The goal is a mean nearest-neighbour distance of 1.9833 Å for TaNbV2O8 (C222), give or take 0.0005 Å. The question is what biaxial strain in the (001) plane gets there. We use PBE calculations in VASP to find out. Runs were possible at a fixed set of settings only. These were -4.5, -3, -1.5 and 0 %.

A first calculation at 0 % gives 1.9904 Å. The current value is too high. Here the physics helps, since stretching a crystal usually moves its atoms apart. The next setting is therefore −1.5 %. It gives 1.9866 Å. A linear estimate puts the target at roughly −2.8 %. We try −3 %, the nearest setting, and get 1.9831 Å. That meets the target of 1.9833 Å, so the search is over.